**AgInTe2 (R3m): setting the mean nearest-neighbour distance by biaxial strain in the (11-20) plane**

Target: a mean nearest-neighbour distance of 2.824 Å for AgInTe2 (R3m), within 0.001 Å. The setting varied is biaxial strain in the (11-20) plane, and each run uses PBEsol in VASP 6.6.1. The available settings are limited to -2.4, -1.6, -0.8 and 0 %.

The search starts at 0 %, which gives 2.853 Å. −1.6 % is chosen next because the value is too high and stretching a crystal usually moves its atoms apart. It gives 2.835 Å.

A linear estimate from the last two runs puts the target near −2.58 %. The closest setting available, −2.4 %, gives 2.825 Å. This is within the tolerance, so the search ends.